## Density of Cs2RbBiF6 (Fm-3m) as a function of biaxial strain in the (001) plane

At which biaxial strain in the (001) plane does the density of Cs2RbBiF6 (Fm-3m) reach 4.81 g/cm³, within 0.01 g/cm³? r2SCAN calculations in VASP answer this. The answer is limited to the computed settings, which are -0.8, 0, +0.8 and +1.6 %.

First run: 0 %, giving 4.74 g/cm³. The value so far is too low. Since stretching a crystal usually lowers its density, the next run uses -0.8 %, which gives 4.81 g/cm³. The run at -0.8 % gives 4.81 g/cm³, which meets the target of 4.81 g/cm³.